**Target volume per atom for Si2GeO6 (C222): search over the biaxial strain in the (001) plane**

The volume per atom of Si2GeO6 (C222) is to be brought to 14.54 Å³, within 0.02 Å³, by choice of the biaxial strain in the (001) plane. Runs at several settings are calculated with PBEsol in the unnamed code. Only the settings -1.6, -0.8, 0, +0.8 and +1.6 % can be used for the runs.

The search is started at 0 %, where 14.63 Å³ results. Because stretching a crystal usually gives it more volume, a value that is too high indicates on which side the next setting should lie. The setting −0.8 % was taken and yielded 14.53 Å³.

The target of 14.54 Å³ is reached within the tolerance. No further settings were tried. Between the runs, interpolation gives about −0.720 % for exactly 14.54 Å³.